**Matching a required volume per atom within a set of crystals that contain titanium**

This entry documents a search among 9 crystals that contain titanium for a volume per atom of 17.1 Å³ (tolerance 0.3 Å³), evaluating candidates individually with PBEsol in VASP 6.6.1. The candidates and their known mean atomic mass are as follows.

```json
[
  {"candidate": "TiSi (CsCl type)", "mean atomic mass (u)": 38},
  {"candidate": "Ti3Pt (Pm-3n)", "mean atomic mass (u)": 85},
  {"candidate": "TiAg2S3 (P3m1)", "mean atomic mass (u)": 60},
  {"candidate": "Ti3Ta (Cu3Au type)", "mean atomic mass (u)": 81},
  {"candidate": "TiO2 (P4_2/nmc)", "mean atomic mass (u)": 27},
  {"candidate": "TiB (CsCl type)", "mean atomic mass (u)": 29},
  {"candidate": "Ti4CuAg (P4/mmm)", "mean atomic mass (u)": 60},
  {"candidate": "TiO (C2/m)", "mean atomic mass (u)": 32},
  {"candidate": "Ti5Si (R-3m)", "mean atomic mass (u)": 45}
]
```

In earlier results for crystals that contain titanium, the volume per atom was mostly larger when the mean atomic mass was higher. This tendency is used to select among the candidates.

The first calculation, for Ti4CuAg, yields 15.7 Å³. This result is too low. A crystal with a higher mean atomic mass is therefore next. This is Ti3Ta, with a mean atomic mass of 81 u. It gives 16.9 Å³. The search therefore ends with this crystal, having required two runs in total.